The aim is to find, among 8 sheets that contain phosphorus, one with an electron affinity of 4.68 eV (tolerance 0.03 eV). Candidates are calculated one by one using r2SCAN+rVV10 in VASP 6.6.1. Previous calculations supply the mean nearest-neighbour distance of each candidate, shown in the table that follows.

```
candidate,form,mean nearest-neighbour distance (Å)
CoPS3,2 layers,2.1517
MnPS3,2 layers,2.1425
AgBiP2Se6,2 layers,2.3270
PbPTe3,2 layers,2.5772
MgSnP2S6,single layer,2.1785
BP,2 layers,1.8470
SnPS3,2 layers,2.2012
CrPS4,2 layers,2.0989
```

For sheets that contain phosphorus, earlier results link a larger mean nearest-neighbour distance to a smaller electron affinity in most cases, so candidates were chosen with this in mind.

Starting with MgSnP2S6, the calculated electron affinity is 3.71 eV.

To bring the value up, a candidate with a smaller mean nearest-neighbour distance is needed. BP, whose mean nearest-neighbour distance is 1.8470 Å, gives 4.69 eV.

BP meets the target with 4.69 eV, after two runs.